At which biaxial strain in the (111) plane does the mean nearest-neighbour distance of ZnO (zinc blende) come to 1.9848 Å, within 0.0007 Å? Calculations with PBEsol, run in Quantum ESPRESSO 7.5, are used to settle this. Calculations are limited to a fixed set of settings, namely 0, +1, +2 and +3 %.

A first calculation at +2 % yields 1.9809 Å.

It is known that stretching a crystal usually moves its atoms apart. With the value so far too low, the workflow continues on the side this indicates and calculates +3 %, which yields 1.9846 Å.

Since the result falls inside the tolerance, the search is complete after two runs.